Biaxial strain in its plane needed for a given minimum direct gap in HfSn3Se6S2 (single layer)

For HfSn3Se6S2 (single layer), the biaxial strain in its plane is sought at which the minimum direct gap comes to 0.221 eV (within 0.004 eV). The runs use PBEsol in GPAW. The accessible settings are limited to -1.5, -0.75, 0, +0.75 and +1.5 %.

The search starts at +1.5 %, which gives 0.303 eV. An extreme setting was tried first, and its value is too high. The search therefore moves to the remaining side, starting with +0.75 %, which yields 0.278 eV. Drawing a straight line through the last two results puts the target near −0.96 %. The run at −0.75 %, the nearest setting, gives 0.238 eV. By a straight line through the last two points, the target lies at about −1.39 %. −1.5 % is nearest and gives 0.221 eV. That is within the tolerance. The search stops here, after four runs.